# Adjusting biaxial strain in its plane to set the work function of TaS2 (single layer)

The aim was a work function of 5.933 eV for TaS2 (single layer), with a tolerance of 0.004 eV, reached by varying the biaxial strain in its plane. All runs were done in VASP at the PBE level. Runs were available for -1.6, -0.8, 0, +0.8 and +1.6 %, and only for these.

The first run, at 0 %, gave 5.911 eV. Since the result was too low and a single run gave no direction, a second run followed at +1.6 %. The result was 5.955 eV.

Taking a straight line through the previous two runs, the target lay at about +0.80 %. +0.8 % was the nearest setting available and gave 5.933 eV. This was within the tolerance, and the search ended after three runs.